In this example we had 9 thallium-doped crystals and wanted to find one with a substitution energy of 0.70 eV, within 0.08 eV. We calculated the substitution energy with PBEsol in the unnamed plane-wave code, one candidate at a time. We began by looking up the distance to the site's neighbours of each candidate, which earlier calculations had already provided. These values are collected here.

```
candidate	crystal structure	defect	mean distance to neighbours (Å)
AlAgO2	P6_3/mmc	Tl-doped, cell of 32 atoms	2.17
MgZnCd2TeS3	Pm	Tl-doped, cell of 32 atoms	2.79
Y2CdS4	spinel	Tl-doped, cell of 28 atoms	2.66
In4CuAg3Te8	P-4	Tl-doped, cell of 32 atoms	2.88
Zr3AlIn2	P4/mmm	Tl-doped, cell of 24 atoms	3.04
ZrTiPb2O6	Pmm2	Tl-doped, cell of 40 atoms	2.75
ScSiSe3	–	Tl-doped, sheet, cell of 40 atoms	2.64
Mg2Pt	I4/mcm	Tl-doped, cell of 24 atoms	2.85
MgInAg2F7	Imma	Tl-doped, cell of 44 atoms	2.18
```

Among thallium-doped crystals, a larger distance to the site's neighbours had mostly gone together with a lower substitution energy in earlier results. This pattern helped us decide which candidate to try. We began with Tl-doped AlAgO2 and obtained a substitution energy of 7.96 eV. Too high. We moved to a crystal with a larger distance to the site's neighbours and chose Tl-doped Zr3AlIn2, at 3.04 Å. Its result was 0.75 eV. This was the crystal we had been looking for, so the search stopped here.